We want to find, among 9 crystals that contain strontium, a crystal whose Young's modulus is 18 GPa, allowing 3 GPa. The Young's modulus is calculated for one candidate after another with PET-OMAD-S in UPET 0.3.1.

The following table lists the mean nearest-neighbour distance for each candidate, taken from earlier calculations.

| candidate | mean nearest-neighbour distance (Å) |
|---|---|
| Sr4H4Br3Cl (I4mm) | 2.69 |
| SrCaNCl (R3m) | 2.60 |
| SrAuO2 (P4/mmm) | 2.25 |
| Sr2InTlCd4 (R-3m) | 3.20 |
| Sr3VPO8 (R3m) | 1.82 |
| SrCu2O2 (I4_1/amd) | 1.95 |
| Sr3Ca (Cu3Au type) | 4.10 |
| RbSr2AsI2 (P-6m2) | 3.31 |
| Sr2AgCBr (P4/mmm) | 2.59 |

Earlier results for crystals that contain strontium show that those with a larger mean nearest-neighbour distance mostly have a lower Young's modulus, and this guides the choice.

1. First we calculate Sr4H4Br3Cl and obtain 54 GPa.
2. The result exceeds the target. Next comes RbSr2AsI2, with a larger mean nearest-neighbour distance of 3.31 Å, and it gives 30 GPa.
3. Too high. The next candidate, Sr3Ca, has a larger mean nearest-neighbour distance of 4.10 Å and gives 18 GPa.

That matches the target of 18 GPa, so this crystal is the one sought.